### Debye temperature of crystals that contain sodium: screening for a target value

Task: among 14 crystals that contain sodium, find one with a Debye temperature of 265.5 K ± 10.0 K. Candidates are calculated one by one with PET-OMat-S in UPET 0.3.1.

Candidates and their mean atomic masses, known in advance:

| candidate | structure | mean atomic mass (u) |
|---|---|---|
| Na6ZnSe2S2 | Cmc2_1 | 39 |
| NaInS2 | R-3m | 50 |
| NaGaHg2Se3S | Cm | 95 |
| NaLiCl2 | P4/mmm | 25 |
| Na4Ag5P3 | P-1 | 60 |
| Na3CrI6 | P-31c | 88 |
| NaLi2LaP2 | P-3m1 | 40 |
| K3NaH4 | Pmmm | 18 |
| NaPt2 | cubic Laves | 138 |
| NaMnO2 | C2/m | 27 |
| Na3As | P6_3/mmc | 36 |
| Na2HfWO6 | C2 | 50 |
| NaRhGe3 | I4mm | 69 |
| Na3I2Br | P-6m2 | 67 |

For crystals that contain sodium, a higher mean atomic mass has mostly been found together with a lower Debye temperature in earlier results. The next candidate was selected on this basis.

First run, Na4Ag5P3: Debye temperature 170.5 K. Too low. Next is Na3As, whose mean atomic mass is lower (36 u). Result: 258.4 K. The crystal sought is therefore this one. No further candidates were examined.